Screening films that contain selenium for a wanted electron affinity

Here the search is over 15 films that contain selenium for an electron affinity of 4.72 eV, allowing 0.06 eV. The calculations are done one at a time with PBEsol in Quantum ESPRESSO 7.5.

For each candidate we already have the band gap from earlier calculations:

| candidate | crystal structure | film | band gap (eV) |
|---|---|---|---|
| Hg3SeS2(100) | I-4m2 | 6.3 Å | 0.70 |
| Zn4CdSe4S(100) | Imm2 | 4.0 Å | 2.34 |
| CdSe(10-10) | wurtzite | 18.7 Å | 0.90 |
| Zn2SeS(010) | Pmc2_1 | 13.4 Å | 1.69 |
| Cd3HgTe3Se(11-20) | R3m | 4.5 Å | 1.73 |
| MgZn2Te2Se(010) | Imm2 | 8.6 Å | 1.50 |
| Cd2SeS(010) | Pmc2_1 | 21.9 Å | 0.89 |
| Sn2Pb3Se4S(11-20) | R3m | 8.5 Å | 0.82 |
| Cd2HgSeS2(11-20) | P3m1 | 4.2 Å | 1.70 |
| Ge2SnSe2S(11-20) | P3m1 | 4.0 Å | 1.08 |
| Rb2CaHfSe4(010) | C2/m | 4.0 Å | 2.49 |
| InAgSeS(11-20) | R3m | 7.7 Å | 1.09 |
| Sc2SeSO(11-20) | P6_3mc | 5.3 Å | 1.52 |
| Cd2Pb3Te4Se(11-20) | R-3m | 8.8 Å | 0.66 |
| MgPbSeS(11-20) | R3m | 8.0 Å | 1.74 |

Earlier results for films that contain selenium suggest that a larger band gap usually goes with a smaller electron affinity, and we use that to guide the choice.

I started with Cd2HgSeS2(11-20), whose electron affinity comes out as 4.00 eV.

The value is below the target. A crystal with a smaller band gap is needed, so I took InAgSeS(11-20) (band gap of 1.09 eV), and it gives 4.44 eV.

Fitting a straight line to the last two results suggests a band gap of about 0.70 eV. Among the remaining candidates, Hg3SeS2(100) (0.70 eV) is nearest, and it gives 4.69 eV.

That is within tolerance, so this crystal is the answer to the search.